This search looked for the share of In replaced by Ga that brought the lattice parameter c of In5Sb2As3 (Cm) to 10.38 Å, within 0.03 Å, using MACE-MPA-0 calculations in MACE 0.3.16. The settings open to the runs were limited to 0, 20, 60, 80 and 100 %.

At 60 %, the first result was 10.58 Å. The result lay above the target, and a second point was needed to find the direction. At 0 % the value was 11.03 Å.

A linear estimate from the last two runs put the target at about 87 %, so the next run was at 80 %, the closest setting available. It gave 10.44 Å. The last step went the right way but not far enough, so the next run was at 100 %, further on. It gave 10.27 Å. Between the adjacent settings 80 % and 100 %, the result passed through 10.38 Å without either value landing within the tolerance. The recorded best was 80 %, with 10.44 Å. On a straight line between the two results, the target would be reached at about 87 %.

Every run mentioned above appears in the table below, in the order it was made.

| share replaced (%) | c (Å) |
|---|---|
| 60 | 10.58 |
| 0 | 11.03 |
| 80 | 10.44 |
| 100 | 10.27 |